Biaxial strain in the (0001) plane as a control on the density of GaBiO3 (R3c)

Using PET-OMAD-S in UPET, the biaxial strain in the (0001) plane is varied until the density of GaBiO3 (R3c) lies within 0.01 g/cm³ of 9.29 g/cm³. Runs are possible at -2.25, -1.5, -0.75 and 0 % only, so the answer has to be one of these settings.

With the setting at 0 %, the first result is 9.01 g/cm³. It is known that stretching a crystal usually lowers its density. With the current value too low, this points to -0.75 %, and the result there is 9.10 g/cm³. The last two runs, joined by a straight line, point to about -2.33 %. The run is made at -2.25 %, the nearest available setting, with a result of 9.29 g/cm³. That result lies close enough to 9.29 g/cm³, so no further run is needed.